Target: a density of 4.5 g/cm³, within 0.1 g/cm³, among 12 crystals that contain selenium. Each candidate is calculated separately with MACE-MPA-0+D3(BJ) in MACE.

The mean atomic mass of each candidate is already known:

```
candidate      structure  mean atomic mass (u)
Hf4Se7S               Cm                   108
Ga2TeSe            P-3m1                    87
InBiSe3              R3m                   112
AlIn7Te2Se3S3       P3m1                    89
MoSeS               Imm2                    69
Mg3Zn3Se4O2          R32                    51
WTeSe              P-6m2                   130
GaInSe2              R3m                    86
Mo2TeSeS2           P3m1                    77
Sn3Se2S4           P-3m1                    71
Ga2TeSe              R3m                    87
HfPtSe2S2             Pm                    99
```

In earlier results for crystals that contain selenium, mean atomic mass and density mostly rise together, with a higher mean atomic mass corresponding to a higher density. Candidates are chosen accordingly. The search begins with Ga2TeSe (P-3m1), for which the calculated density is 5.3 g/cm³. This is too high, so a crystal with a lower mean atomic mass is next: Mo2TeSeS2, with a mean atomic mass of 77 u. It gives 6.5 g/cm³. The rule fails for Mo2TeSeS2, whose result is further from the target. The mean atomic mass is not all that counts. Since the result exceeds the target, the search turns to Mg3Zn3Se4O2, whose mean atomic mass is lower, at 51 u. Its result is 4.5 g/cm³. This is within the tolerance of the target, so this crystal is the one sought.